Out of 11 crystals that contain gallium, we look for a crystal whose band gap comes to 3.09 eV, allowing 0.10 eV. Its band gap is computed candidate by candidate with optB88-vdW in VASP 6.6.1. The structures used here were not relaxed with the same method but had been relaxed beforehand with PBE. Below, the candidates are listed together with their mean atomic mass, which is already known.

```
candidate,mean atomic mass (u)
GaCuSiO4 (Cc),32
Al3GaSbAs3 (R3m),62
Mn6GaAuC2 (P4/mmm),62
Mn6AlGaC2 (Fm-3m),45
GaInN2 (Pmc2_1),53
V3Cr3Ga2 (Pmm2),56
AlGa6N7 (C2/m),39
LiGa2Pd (Heusler),63
Sc3GaO6 (R3),30
AlGaIn2O4 (P312),49
LiGaO2 (I4_1/amd),27
```

Earlier results for crystals that contain gallium show that those with a higher mean atomic mass mostly have a smaller band gap. This trend guides the choice of which candidate to try next.

1. The search begins with GaCuSiO4, which yields 0.74 eV.
2. That result is too low, so a crystal with a lower mean atomic mass comes next: LiGaO2, whose mean atomic mass is 27 u. It gives 3.12 eV.

Because this result meets the target of 3.09 eV within the tolerance, this crystal is the one the search was after.